It is to be found which of 14 crystals that contain tantalum reaches a mean nearest-neighbour distance of 2.073 Å to within 0.030 Å. For this, PBE calculations in VASP are run on one candidate at a time. The mean atomic mass of each candidate is already known and is listed below.

<table>
<tr><th>candidate</th><th>structure</th><th>mean atomic mass (u)</th></tr>
<tr><td>TaAlCoNi</td><td>P4mm</td><td>81.4</td></tr>
<tr><td>Ta3Nb2VN6</td><td>P-6</td><td>72.0</td></tr>
<tr><td>TaVC2</td><td>Pmm2</td><td>64.0</td></tr>
<tr><td>Ti3Ta5C4</td><td>P3m1</td><td>91.4</td></tr>
<tr><td>TiTaTe2Se2</td><td>Pm</td><td>107.0</td></tr>
<tr><td>Ta2MoN3</td><td>P-62m</td><td>83.3</td></tr>
<tr><td>Ta3Mn3Sn2</td><td>P-6m2</td><td>118.1</td></tr>
<tr><td>TaMo3</td><td>P4/mmm</td><td>117.2</td></tr>
<tr><td>Sr2HfTaO6</td><td>P4/mcc</td><td>63.1</td></tr>
<tr><td>Li2TaSbO6</td><td>R-3</td><td>41.3</td></tr>
<tr><td>TaNbO4</td><td>Pmn2_1</td><td>56.3</td></tr>
<tr><td>Ta2W3CN4</td><td>P3m1</td><td>98.1</td></tr>
<tr><td>HfTaNb4N6</td><td>P3m1</td><td>67.9</td></tr>
<tr><td>TiTaGe2O6</td><td>Fm-3m</td><td>47.0</td></tr>
</table>

For crystals that contain tantalum, it is known from earlier results that a higher mean atomic mass mostly goes with a larger mean nearest-neighbour distance. Candidates are chosen with this in mind.

A first calculation was made for Ti3Ta5C4, giving 2.294 Å. That is too high, so the next candidate should have a lower mean atomic mass: Ta3Nb2VN6, with a mean atomic mass of 72.0 u. It gives 2.075 Å. Since this crystal meets the target, it is taken as the result of the search, which required two runs.